This search goes through 10 crystals of three elements to find a minimum direct gap of 3.92 eV within 0.10 eV. The calculations use TPSS in VASP 6.6.1, one candidate at a time. Before these calculations, the structures were relaxed with LDA.

Below, each candidate is listed with its known mean atomic mass.

```
candidate  structure  mean atomic mass (u)
Pb2SeS           R3m                 131.4
WSnO5         Pmn2_1                  54.6
HfSiO4        I4_1md                  45.1
Al3GaSb4       P-4m2                  79.7
ZrHf3O8         P2/m                  62.9
Mg2IBr3        P-6m2                  69.2
Ta3NbO10          Pm                  56.8
YAl3O6            R3                  26.6
Mg3ZnO4       P4/mmm                  25.3
ZrSnS4          Imma                  56.4
```

The choice of candidates is guided by earlier results for crystals of three elements. In these, the minimum direct gap is mostly smaller when the mean atomic mass is higher. Candidate 1 is ZrSnS4. Its minimum direct gap is 0.50 eV. This result is too low, so the next candidate should have a lower mean atomic mass. It is Mg3ZnO4, with a mean atomic mass of 25.3 u, and gives 3.98 eV. The crystal therefore meets the target. No further candidates were examined.